### Search for the strain along [110] under uniaxial stress at which ScInN2 (P4/mmm) reaches a target mean nearest-neighbour distance

Which strain along [110] under uniaxial stress gives ScInN2 (P4/mmm) a mean nearest-neighbour distance of 2.246 Å, within 0.001 Å? This is determined with LDA in SIESTA 5.4.2. The available settings are limited to 0, +1.2, +2.4 and +3.6 %.

The search starts at 0 %, with a result of 2.264 Å. The result of the first run, made at an end of the range, is too high. Only settings on one side are left, and +1.2 % comes next, giving 2.257 Å. The last two runs, joined by a straight line, put the target at about +3.1 %. The run at +3.6 %, nearest available, gives 2.246 Å. This meets the target within the tolerance. The search ends after three runs.